Which thickness of a film with (001) faces gives the wanted minimum direct gap for BaSe (rock salt)

I looked for the thickness of a film with (001) faces at which BaSe (rock salt) has a minimum direct gap of 1.83 eV, within 0.01 eV. The runs used PBE+rVV10L in VASP 6.6.1. Before these runs, the structures were relaxed with a different method, PBEsol. The calculations can only be done at 6.6, 9.9, 13.1 and 16.4 Å, so those are the values to pick from.

First I tried 13.1 Å. The result was 1.78 eV. That is too low. One run doesn't tell which way to go, so I ran a second one at 16.4 Å. It gave 1.74 eV. That step made it worse. I tried 9.9 Å on the opposite side. The result was 1.83 eV. This lies within the tolerance of the target. The search took three runs.